# Search among crystals that contain bismuth for a target elastic constant C11

Goal: find among 13 crystals that contain bismuth a crystal whose elastic constant C11 is 105.6 GPa, within 6.0 GPa. Each candidate was calculated separately with SevenNet-0 in SevenNet.

The table below lists the mean nearest-neighbour distance of each candidate, taken from earlier calculations.

```
candidate            mean nearest-neighbour distance (Å)
KNaBi2O6 (R3)                                     2.2245
NaBiF4 (R-3m)                                     2.3589
YPtBi (P4_2/mmc)                                  2.9510
CuBiF4 (R-3m)                                     2.3448
LiSn2BiO6 (R3)                                    2.1163
Li2Pt4BiAsO8 (P4mm)                               1.9934
LiGe2BiO6 (P4/mmm)                                2.0374
Rb2Al2Bi2O7 (P-3m1)                               2.0331
NaYBi (I4/mmm)                                    3.2298
LiBi (P4/mmm)                                     3.1814
Fe2RuBiO6 (R3)                                    2.0578
AlBi3O6 (R3)                                      2.0779
LiBiO3 (R-3c)                                     1.9738
```

We used a trend from earlier results for crystals that contain bismuth: those with a larger mean nearest-neighbour distance mostly have a lower elastic constant C11. The first candidate was NaBiF4, and its elastic constant C11 came out as 96.2 GPa. The result fell short of the target, so we went to CuBiF4, whose mean nearest-neighbour distance of 2.3448 Å is smaller. It gave 35.8 GPa. For CuBiF4, the value moved away from the target, which showed that the mean nearest-neighbour distance was not the only factor. We carried on with the search. Since the result was too low, we chose Li2Pt4BiAsO8, with a smaller mean nearest-neighbour distance (1.9934 Å). Its result was 107.5 GPa. The result was within the tolerance, and the search ended with this crystal.